To find the biaxial strain in the (0001) plane at which WMoSeS3 (P3m1) had a mean nearest-neighbour distance of 2.4515 Å, within 0.0010 Å, a series of GFN1-xTB calculations was run in tblite. Runs were possible at -2, -1, 0, +1 and +2 % and at no intermediate or further settings.

The search began at 0 %, which gave 2.4585 Å.

The value so far was too high. Since stretching a crystal usually moves its atoms apart, the next run used -1 %, which gave 2.4516 Å.

The search was therefore finished, having reached 2.4515 Å within the tolerance.